# HfV4C3 (P6_3/mmc): finding the strain along [0001] under uniaxial stress that gives a chosen volume per atom

The question is which strain along [0001] under uniaxial stress gives HfV4C3 (P6_3/mmc) a volume per atom of 11.08 Å³, to within 0.01 Å³. I answered it with PET-MAD-S 1.6 calculations in UPET. Runs are only available at -2, -1, 0, +1 and +2 %.

I started at 0 % and got 11.22 Å³.

So far the result is too high. Because stretching a crystal usually gives it more volume, the setting moves to -2 %, which gives 11.08 Å³.

That is close enough, so the search stops after two runs.